**Screening of crystals that contain scandium for effective hole mass**

The search seeks, among 9 crystals that contain scandium, one with an effective hole mass of 0.22 mₑ to within 0.03 mₑ, calculating each candidate in turn with r2SCAN+rVV10 in VASP. Structural relaxation preceded the calculations and was done with PBE+D3(BJ).

For each candidate, the band gap from earlier calculations is as follows.

| candidate | structure | band gap (eV) |
|---|---|---|
| ScBi2SbTe3S3 | Cm | 0.740 |
| ScInTeSe2 | R3m | 0.442 |
| ScAl2BN4 | Cm | 2.324 |
| ScCl3 | R-3 | 4.115 |
| Sc2Bi2Te3S3 | Cm | 0.943 |
| ScBiTeSe2 | R3m | 0.860 |
| Sc2Se3 | R-3m | 1.311 |
| ScAsTeSe2 | R3m | 0.714 |
| ScSb3Te4Se2 | Pm | 0.625 |

Earlier results for crystals that contain scandium show that those with a larger band gap mostly have a larger effective hole mass, which guides the choice of candidates. The first candidate, ScCl3, gives an effective hole mass of 1.64 mₑ. To lower the result, ScSb3Te4Se2, with a smaller band gap of 0.625 eV, is calculated next: 0.14 mₑ. A straight line through the last two results puts the target at a band gap of about 0.811 eV. Of those left, ScBiTeSe2 comes nearest (0.860 eV) and gives 0.23 mₑ. This meets the target of 0.22 mₑ within the tolerance, so the crystal is the one looked for.